The task: among 12 crystals of two elements, find one with a volume per atom of 11.47 Å³, within 0.50 Å³. Each candidate is calculated in turn with PBEsol in VASP 6.6.1. The mean atomic mass of each candidate is already known:

```json
[
  {"candidate": "InSe2", "structure": "P4/nmm", "mean atomic mass (u)": 91},
  {"candidate": "GaP", "structure": "R-3m", "mean atomic mass (u)": 50},
  {"candidate": "LiO2", "structure": "fluorite", "mean atomic mass (u)": 13},
  {"candidate": "CuO", "structure": "I4/mmm", "mean atomic mass (u)": 40},
  {"candidate": "YbGe2", "structure": "P6/mmm", "mean atomic mass (u)": 106},
  {"candidate": "NbTe", "structure": "CsCl type", "mean atomic mass (u)": 110},
  {"candidate": "TiSi", "structure": "Cmmm", "mean atomic mass (u)": 38},
  {"candidate": "TiO2", "structure": "P6_3mc", "mean atomic mass (u)": 27},
  {"candidate": "ZnO", "structure": "P6_3/mmc", "mean atomic mass (u)": 41},
  {"candidate": "SrCa", "structure": "WC type", "mean atomic mass (u)": 64},
  {"candidate": "RuMo", "structure": "WC type", "mean atomic mass (u)": 99},
  {"candidate": "Pt3Ge2", "structure": "Cmcm", "mean atomic mass (u)": 146}
]
```

Among crystals of two elements, a higher mean atomic mass mostly goes with a larger volume per atom. Earlier results show this. We use it to pick the next candidate.

The first candidate is CuO. Its volume per atom comes out at 9.47 Å³.

That is too low. So a crystal with a higher mean atomic mass comes next: GaP, whose mean atomic mass is 50 u. It gives 20.18 Å³.

Linear estimate: mean atomic mass near 42 u. Of the remaining crystals, ZnO is closest (41 u). The calculation gives 11.37 Å³.

It meets the tolerance. This crystal is the answer, found after three runs.